You want to know which of 10 crystals that contain beryllium comes to a longitudinal speed of sound of 4.818 km/s, give or take 0.200 km/s. I work through them one at a time with PET-OMat-S in UPET 0.3.1. Here is the known mean atomic mass of every candidate.

| candidate | structure | mean atomic mass (u) |
|---|---|---|
| BeFeNiSi | F-43m | 37.9 |
| BeWO4 | F-43m | 42.8 |
| Be4CdSe4S | Imm2 | 49.6 |
| BeCd2Se3 | Cc | 78.5 |
| K4BeAsP | R3m | 38.8 |
| BeAl2SiP4 | I-42m | 26.9 |
| LiBeBi | P4/nmm | 75.0 |
| Be5Hg2TeS6 | R3m | 54.7 |
| BeAl2SiN4 | I-42m | 18.4 |
| BeHgS2 | R3m | 68.4 |

Among crystals that contain beryllium, a higher mean atomic mass mostly goes with a lower longitudinal speed of sound, according to earlier results. That guides which candidate I try.

BeHgS2 goes first, at 4.203 km/s.

Too low, so I move to a lower mean atomic mass. Be5Hg2TeS6 has 54.7 u and comes out at 4.764 km/s.

That is within the tolerance, so this is the crystal the search was for.